### Electron affinity of LiAlO2 (R-3m) as a function of thickness of a film with (11-20) faces

We look for the thickness of a film with (11-20) faces at which LiAlO2 (R-3m) has an electron affinity of 2.39 eV. A deviation of up to 0.01 eV is accepted. Each run is a PBEsol calculation with Quantum ESPRESSO 7.5. Only the settings 5.6, 7, 8.4 and 9.8 Å are available for runs.

At 5.6 Å, the first calculation gives 2.47 eV.

The opening run used one end of the settings. Its value is above what we want. Only the settings on one side can help now. With 7 Å, the result is 2.39 eV.

The result falls within the tolerance. The search is done, with two runs in total.